**In search of the right biaxial strain in the (0001) plane: the density of states near the Fermi level of CoCuPt (P3m1)**

For CoCuPt (P3m1), I searched for the biaxial strain in the (0001) plane that sets its density of states near the Fermi level to 0.88 states/eV per atom, within 0.01 states/eV per atom, using PBEsol in VASP 6.6.1. The settings available to me were limited to -1.6, -0.8, 0, +0.8 and +1.6 %.

I started at +1.6 % and got 0.97 states/eV per atom. At the edge of the available range, the first setting gives a value above the target. The search is thus restricted to one side. Setting +0.8 % is tried next and yields 0.95 states/eV per atom. The linear estimate from the last two runs is about -2.00 %. The nearest setting I can use is -1.6 %, which gives 0.88 states/eV per atom. This is within the tolerance, so the search is over.